The task in this exercise is to find the pressure that brings the elastic constant C13 of BeO (wurtzite) to 118.99 GPa, to within 2.00 GPa, using PET-OMAD-S as implemented in UPET. Calculations are available only at the following settings: 0, 3, 6 and 12 GPa.

A first calculation at 6 GPa returns 99.87 GPa. The value is too low, but one result does not show the direction. A second run at 3 GPa gives 90.98 GPa.

The linear estimate from the last two runs is about 12.5 GPa. Taking the nearest setting, 12 GPa, we find 117.92 GPa. With this result inside the tolerance, the search ends after three runs.